This section determines the share of Ni replaced by Al for which NiSi (P2_13) has a lattice parameter a of 4.679 Å, with a tolerance of 0.010 Å. The calculations were done with VASP at the r2SCAN level. Permitted settings for the runs: 0, 6.25, 12.5 and 25 %.

At 12.5 %, the calculated value is 4.565 Å. The value lies below the target. To fix the direction, a further run at 25 % is made. It gives 4.678 Å. The deviation from the target is within the tolerance, which ends the search.